We seek the pressure at which SrTiAl2O6 (R32) has a lattice parameter c of 13.487 Å (tolerance 0.010 Å). The lattice parameter c is calculated with rigid-ion Morse, using LAMMPS 22 Jul 2025. Only 0, 2.5, 5 and 7.5 GPa may be used as settings for the runs.

Run 1 at 7.5 GPa: 13.211 Å. So far the result is too low, and pressure usually shortens the lattice parameters. This points to 2.5 GPa, where we obtain 13.385 Å.

A straight line through the last two runs reaches the target at about -0.4 GPa. The nearest available setting is 0 GPa, which gives 13.486 Å. This is within the tolerance of the target, so the search ends here.

The following table sets out each run in turn, in the order in which the calculations were made.

| pressure (GPa) | c (Å) |
|---|---|
| 7.5 | 13.211 |
| 2.5 | 13.385 |
| 0 | 13.486 |